# Going through crystals that contain nitrogen to match an elastic constant C44

Here we have 8 crystals that contain nitrogen, and we want the one whose elastic constant C44 is 61.09 GPa, give or take 4.00 GPa. The elastic constant C44 of each candidate gets calculated with PET-OMat-S+D3(BJ) in UPET, one after the other.

The table below lists the volume per atom of each candidate, known from earlier calculations.

```
candidate   structure  volume per atom (Å³)
Sn3N4            P31c                 17.03
Al2GaP2N         P3m1                 16.78
Al3Ga4InN8       R-3m                  9.49
YAlGa2N4          I-4                 12.63
In5BN6           P31m                 13.55
YScN2          P4/mmm                 12.90
MgSiN2           P3m1                 10.80
Si5CN8            I-4                  8.91
```

We can lean on earlier results here. For crystals that contain nitrogen, a larger volume per atom mostly comes with a lower elastic constant C44.

The first candidate is Al2GaP2N, and it gives 42.46 GPa. Below the target. Next is In5BN6, whose volume per atom is smaller at 13.55 Å³, giving 63.03 GPa. So the search is over, since this crystal is the one being looked for.